At which shear strain between [100] and [001] does the mean nearest-neighbour distance of In4AsP3 (Amm2) come to 2.582 Å, within 0.001 Å? I settle this with GFN1-xTB calculations in tblite. My calculations are restricted to the settings 0, +1.5, +3 and +4.5 %, so I cannot evaluate any value in between.

At 0 %, the first calculation yields 2.587 Å. The first run, at the extreme end of the available settings, gave a result that was too high, so only the settings on one side of it remain. I continue with +3 %, which gives 2.582 Å. This is close enough to 2.582 Å, so no further run is needed.